Which biaxial strain in the (100) plane puts the density of Na2CuF4 (P2_1/c) where we want it

At what biaxial strain in the (100) plane does Na2CuF4 (P2_1/c) reach a density of 3.37 g/cm³, to within 0.01 g/cm³? Calculations with PET-OMat-S in UPET can settle this. For this one, runs can be done at -1.5, -0.75, 0, +0.75 and +1.5 % and nowhere in between.

The run at 0 % is the starting point, and it yields 3.43 g/cm³.

At this point the result is too high. The physics helps here: stretching a crystal usually lowers its density. So +1.5 % is the sensible next step, and it returns 3.37 g/cm³.

That is within the tolerance, so the search stops here.